Crystals of 5 elements: screening by effective hole mass

The effective hole mass of 15 crystals of 5 elements is calculated one by one with mBJ in VASP until one comes to 1.19 mₑ within 0.05 mₑ. The crystal structures were relaxed beforehand with r2SCAN.

The table lists the band gap of every candidate, taken from earlier calculations.

| candidate | band gap (eV) |
|---|---|
| MgZn2GaInO6 (Pm) | 2.39 |
| Mg2GeSnAsP3 (P1) | 2.12 |
| K2Na2H4Se3S (Cm) | 4.55 |
| Mg3CdSi2Ge2N8 (P1) | 3.57 |
| AlGaCu2Te2Se2 (C2) | 1.21 |
| KNaH2SeS (Pm) | 4.65 |
| BaZrHfPbO6 (I-4) | 4.42 |
| Al3GaIn2Sb5As (Cm) | 0.90 |
| MgAg2SnTe3S (Cc) | 0.57 |
| Al5In3Sb3As2P3 (Pm) | 0.73 |
| CdAgAuSiS4 (I-4) | 1.62 |
| CaZrTiPbO6 (I-4) | 3.11 |
| YTaNbAlO8 (P2) | 4.25 |
| Al3GaIn2SbAs5 (Cm) | 1.30 |
| Mg2Cd2TeSeS2 (Amm2) | 2.37 |

Earlier results for crystals of 5 elements show that those with a larger band gap mostly have a larger effective hole mass. This trend guides the choice of candidates, and it applies only to crystals of 5 elements.

The search begins with YTaNbAlO8, whose effective hole mass comes out at 2.33 mₑ. The next candidate, CdAgAuSiS4, has a smaller band gap of 1.62 eV and gives 1.13 mₑ. A straight line through the last two results puts the target at a band gap of about 1.75 eV. Mg2GeSnAsP3 comes nearest among those left (2.12 eV) and gives 0.38 mₑ. With Mg2GeSnAsP3, the result moved the wrong way despite its band gap. Other factors play a part, and the search goes on. The next candidate, Mg3CdSi2Ge2N8, has a larger band gap of 3.57 eV and gives 1.35 mₑ. The last two results, joined by a straight line, point to a band gap of about 3.33 eV. Of the remaining crystals, CaZrTiPbO6 (3.11 eV) is nearest, with 1.21 mₑ. With this result the crystal meets the target of 1.19 mₑ, after five runs in all.